Using GPAW 26.7.0 with PBEsol, we search for the biaxial strain in the (010) plane at which the minimum direct gap of TaBi2SbO8 (Cm) equals 3.175 eV, allowing 0.009 eV. Runs can be performed at -0.75, 0, +0.75 and +1.5 %, but not at any intermediate setting.

The first calculation, at +0.75 %, yields 3.097 eV. The value is below the target. A second run at -0.75 % is needed to find the direction, and gives 3.005 eV. A linear estimate from the last two results points to about +2.02 %, so we run at +1.5 % and obtain 3.177 eV. That result meets the target of 3.175 eV within the tolerance, and we stop after three runs.